We determine at what strain along [100] under uniaxial stress the minimum direct gap of Na2HgO2 (I4/mmm) comes to 1.79 eV within a tolerance of 0.01 eV. The calculations are carried out with PBEsol in VASP 6.6.1. Only the settings -1.5, -1, -0.5 and 0 % are admissible in the runs, which means that the search proceeds over these values alone.

A first calculation at 0 % gives a value of 1.82 eV.
With the first run placed at the outermost setting and its result above the target, every remaining candidate lies on one side. The next step is -0.5 %, and it gives 1.79 eV.
Since this falls inside the tolerance, the search ends, after two runs in total.